# Volume per atom of Zn5Hg3S8 (Pm) as a function of share of Hg replaced by Cd

The target is a volume per atom of 20.702 Å³ for Zn5Hg3S8 (Pm), within 0.010 Å³. To find the share of Hg replaced by Cd that gives it, runs with LDA in VASP were made. Runs are restricted to 0, 33.3, 66.7 and 100 %, and no intermediate settings can be computed.

A first run at 66.7 % results in 20.635 Å³. This is below the target, and one run does not show which way to go, so a second run is made at 33.3 %. It gives 20.706 Å³. This lies within the tolerance, and the search ends here.